Question: which biaxial strain in the (0001) plane brings the density of MoTeSe (P-6m2) to 7.41 g/cm³, within 0.02 g/cm³? Method: rev-vdW-DF2 in Quantum ESPRESSO. No setting other than -2, -1, 0, +1 and +2 % is open for a run.

The first run, at +1 %, gives 7.18 g/cm³. So far the result is too low. Since stretching a crystal usually lowers its density, the search moves to −1 %. The value there is 7.40 g/cm³. The result meets the target within the tolerance. No further runs are needed.